### How the mean nearest-neighbour distance of K2MoBr3Cl3 (R3m) depends on strain along [0001] under uniaxial stress: status of the search

For K2MoBr3Cl3 (R3m), I want to know at which strain along [0001] under uniaxial stress the mean nearest-neighbour distance equals 2.7172 Å to within 0.0010 Å. I run GPAW with PBE at a series of settings to find out. I can only run calculations at the following settings: -2.25, -1.5, -0.75 and 0 %.

At 0 % I get 2.7190 Å. The value so far was too high. Since stretching a crystal usually moves its atoms apart, I moved to −1.5 %, on the side this points to, and obtained 2.7098 Å.

With the target bracketed by −1.5 % and 0 %, I chose −0.75 % between them. The result is 2.7142 Å. The search stops here without success. Between the neighbouring settings −0.75 % and 0 %, the result passes the target of 2.7172 Å, but neither of them comes within the tolerance. Of the two, 0 % is closer, giving 2.7190 Å. Linear interpolation between their results puts the target at about −0.28 %.